The aim is to find which of 13 point defects in crystals that contain silver has a gap between filled and empty levels of 3.197 eV within 0.080 eV. Calculations with HSE06 in the unnamed code treat the candidates one after the other.

We list the distance to the site's neighbours of all candidates, taken from earlier calculations, in the table below.

```
candidate    crystal structure                      defect  mean distance to neighbours (Å)
Ag2GeS3                 Cmc2_1  Sn-doped, cell of 36 atoms                           2.4127
In4CuAg3Te8                P-4  Si-doped, cell of 32 atoms                           2.6755
MgAg2SnTe4               I-42m  In-doped, cell of 40 atoms                           2.8439
VAg3Te4                  P-43m  Na-doped, cell of 32 atoms                           2.9644
Al2CuAgTe4                 I-4   S-doped, cell of 32 atoms                           2.4138
BeAg2SnSe4                 I-4  Bi-doped, cell of 32 atoms                           2.5084
Ag2HgSiS4                I-42m  Ga-doped, cell of 32 atoms                           2.5060
SrAgBiSe3               P2_1/m  Sb-doped, cell of 24 atoms                           2.9216
Ag2HgGeTe3S                 Cm  Se-doped, cell of 32 atoms                           2.5477
InAgO2                    R-3m  Al-doped, cell of 28 atoms                           1.9602
ZnAg2SiTe4                 I-4  Bi-doped, cell of 40 atoms                           2.9313
ZnAg2GeSe4                 I-4  As-doped, cell of 32 atoms                           2.5079
AgCSN                     Pnnm                      25% Se                           1.8139
```

The choice of candidates follows a trend seen in earlier results for point defects in crystals that contain silver. In these, a larger distance to the site's neighbours usually comes with a smaller gap between filled and empty levels.

The search begins with Si-doped In4CuAg3Te8, which yields 0.000 eV. Since the result is too low, the next candidate has a smaller distance to the site's neighbours. AgCSN with 25% Se (1.8139 Å) gives 3.213 eV. This crystal is therefore the one we look for, and the search ends.